Search among crystals of space group R3m that contain palladium for a target elastic constant C11

Which of 14 crystals of space group R3m that contain palladium reaches an elastic constant C11 of 274.2 GPa? A deviation of up to 2.0 GPa is accepted. The candidates are calculated one after the other, using EAM in LAMMPS.

For each candidate, the volume per atom was calculated earlier. The table below collects these values.

| candidate | volume per atom (Å³) |
|---|---|
| Ni4PdPt2 | 12.809 |
| Co3Ni4Pd8Pt | 13.399 |
| Fe2Co2Ni2PdPt | 12.118 |
| Ni2Pd2Pt3 | 13.960 |
| CoNi2Pd2 | 12.812 |
| Fe2Co2Pd | 12.265 |
| FeCo2Pd2 | 12.887 |
| FeNi2Pd | 12.249 |
| CoNi4Pd8Pt3 | 13.807 |
| Co3Ni2Pd2 | 12.370 |
| Fe4CoNiPd2 | 12.313 |
| FeCoNiPd | 12.302 |
| FeNiPdPt | 13.078 |
| Fe2CoPd | 12.519 |

Earlier results cover crystals of space group R3m that contain palladium. Within this group, the elastic constant C11 is mostly higher when the volume per atom is larger. This trend guides the next choice. The first candidate is Ni4PdPt2. Its elastic constant C11 comes out as 255.7 GPa. The value lies below the target. So the next candidate should have a larger volume per atom. Co3Ni4Pd8Pt is chosen, at 13.399 Å³. Its result is 278.0 GPa. The last two results define a straight line. It reaches the target near a volume per atom of 13.298 Å³. FeNiPdPt is the nearest candidate left, at 13.078 Å³. It gives 280.0 GPa. With FeNiPdPt, the value moved the wrong way. So the volume per atom alone does not decide the outcome. Since the value is too high, FeCo2Pd2 follows. Its volume per atom of 12.887 Å³ is smaller. The calculation gives 273.0 GPa. This crystal is the one sought. The search ends after four runs.